The question for this part of the work was which of 9 bromine-doped crystals reaches a change in volume per atom of 7.990 %, within 0.080 %. We answered it with r2SCAN calculations in the unnamed plane-wave code, one candidate after another.

The table below lists the distance to the site's neighbours of the candidates, taken from calculations carried out earlier.

| candidate | crystal structure | defect | mean distance to neighbours (Å) |
|---|---|---|---|
| ZnSnP2 | I-42d | Br-doped, cell of 32 atoms | 2.7844 |
| Pb3SeS2 | P-1 | Br-doped, cell of 36 atoms | 3.2284 |
| ZnHg3Se2S2 | Pmm2 | Br-doped, cell of 32 atoms | 2.9256 |
| WSi2 | P6_222 | Br-doped, cell of 27 atoms | 2.7293 |
| Cu3AsS4 | I-42m | Br-doped, cell of 32 atoms | 2.6242 |
| BaTe | CsCl type | Br-doped, cell of 32 atoms | 3.7260 |
| Y2TaNbO8 | C2 | Br-doped, cell of 24 atoms | 2.5635 |
| Cu3AsSe4 | I-42m | Br-doped, cell of 32 atoms | 2.6466 |
| ZnInAsTe | R3m | Br-doped, cell of 28 atoms | 2.8543 |

Within bromine-doped crystals, earlier results show the distance to the site's neighbours and the change in volume per atom moving in opposite directions for the most part, with a larger distance to the site's neighbours mostly meaning a smaller change in volume per atom, and this informed the order of the search.

For Br-doped ZnHg3Se2S2, the first candidate, the change in volume per atom turned out to be 1.938 %. With the value below the target, we moved to Br-doped Y2TaNbO8, whose distance to the site's neighbours of 2.5635 Å is smaller, and found 8.028 %. The search therefore stopped with this crystal as the one being looked for.